At which strain along [001] under uniaxial stress does Si3SnO8 (Cmmm) reach a volume per atom of 8.654 Å³, within 0.004 Å³? We settle this with LDA calculations done in VASP. The available settings are -2.4, -1.6, -0.8 and 0 %, and any answer must come from this list.

A first run at 0 % yields 8.707 Å³. Our current value was too high. Physics helps here: stretching a crystal usually gives it more volume. That fixes the side of the next setting, -1.6 %, and the run there gave 8.653 Å³. This lies close enough to the target value of 8.654 Å³, so no further runs are needed. An interpolation between the runs puts the exact value of 8.654 Å³ at about -1.570 %.